**Matching a wanted ionisation energy within films that contain oxygen**

We search 10 films that contain oxygen for an ionisation energy of 6.254 eV, within 0.200 eV. Each candidate is calculated in turn with HSEsol in VASP. The geometries come from an earlier relaxation with PBEsol. Earlier calculations provide the band gap for each candidate, as listed in the table.

```
candidate        crystal structure                   film  band gap (eV)
SiGeO4(100)                P-42_1m                  6.5 Å          4.826
TiSiO4(010)                   Cmmm                  9.5 Å          1.940
MgGeO3(0001)                   R-3                 18.3 Å          5.532
SiO2(0001)                  P3_121                  9.1 Å          5.308
BaZnSO(100)                   Cmcm                  3.9 Å          3.783
Mg4Sb2O(001)                I4/mmm                 14.4 Å          0.362
CuAgO(100)                  P4_322                 13.2 Å          0.769
Sc2BiSBrO3(101)                  –  7 Å, S at the surface          3.904
SnO2(0001)                  P3_221                 10.4 Å          3.319
CdO(11-20)                wurtzite                  9.1 Å          1.702
```

Earlier results for films that contain oxygen show that those with a larger band gap mostly have a higher ionisation energy. This guides the choice of candidate.

1. First comes SnO2(0001). Its result is 8.628 eV.
2. The value exceeds the target. A smaller band gap is called for. CuAgO(100) has 0.769 eV and gives 6.286 eV.

This meets the target of 6.254 eV, so the search ends here.